At which biaxial strain in the plane normal to [111] does the pressure of ZnS (zinc blende) reach 1.99 GPa, within 0.09 GPa? I answer this with PBE calculations in the unnamed code. You can choose among -2.5, -2.08, -1.67, -1.25, -0.83, -0.42, +0.42, +0.83, +1.25, +1.67, +2.08 and +2.5 %, since these are the settings at which runs can be done.

I start at −1.25 % and get 1.27 GPa.

The value so far is too low. Since stretching a crystal lowers the pressure in it, I know which side to search on, and I try −2.5 % next. It gives 2.63 GPa.

I fit a straight line to the last two runs and read off about −1.91 %. The run at −2.08 %, the nearest available setting, gives 2.16 GPa.

The target lies between the results at −2.08 % and −1.25 %, so I try −1.67 %, which lies between them. It gives 1.72 GPa.

No setting reaches the target within the tolerance. The neighbouring settings −2.08 % and −1.67 % give results on either side of 1.99 GPa, but neither is close enough. The closest is −2.08 %, with 2.16 GPa. A straight line between the two results reaches 1.99 GPa at about −1.92 %.